Identification of a crystal with a target ionisation energy among films that contain caesium

The question to be answered is which of 11 films that contain caesium has an ionisation energy of 4.75 eV, within 0.20 eV. The ionisation energy is calculated for one candidate at a time with PBEsol in Quantum ESPRESSO 7.5.

The band gap of each candidate is known from earlier calculations and is listed in the table below.

```
candidate,crystal structure,film,band gap (eV)
CsBaI3(010),Pnma,10.5 Å,3.632
CsSrCl3(110),Cmcm,4.1 Å,4.246
CsO(010),Immm,12.7 Å,1.211
CsBrF(110),I4/mmm,6.1 Å,2.685
CsNa3O2(100),C2/m,20.1 Å,1.343
Cs3RbI2Br2(10-10),R-3m,7.4 Å,2.932
CsI(110),CsCl type,9.6 Å,3.374
CsRbSe(100),P4/nmm,8.6 Å,1.491
Cs2BrCl(11-20),R-3m,5.0 Å,4.278
CsKH2(001),–,"11 Å, Cs at the surface",1.423
CsSO2F(010),Pnma,12.6 Å,4.234
```

Earlier results for films that contain caesium show that those with a larger band gap mostly have a higher ionisation energy. This is used to guide the choice of the next candidate. A first calculation is made for CsSO2F(010), giving 6.39 eV. Since the result exceeds the target, the next candidate should have a smaller band gap. Cs3RbI2Br2(10-10) is chosen (2.932 eV), and 4.71 eV is obtained. This crystal is therefore the one sought, and the search is ended.